### Dependence of the volume per atom of W3MoO12 (I4mm) on biaxial strain in the (001) plane

This section determines the biaxial strain in the (001) plane for which the volume per atom of W3MoO12 (I4mm) is 14.964 Å³ within 0.040 Å³. All runs use SevenNet-l3i5 in SevenNet 0.13.0. Runs are available at -2.4, -1.2, 0, +1.2 and +2.4 % and at no intermediate or further settings.

A first run at +1.2 % results in 14.719 Å³. The result so far is too low. Since stretching a crystal usually gives it more volume, the next run used +2.4 %, which gave 14.949 Å³. This is within the tolerance, so the search ends after two runs.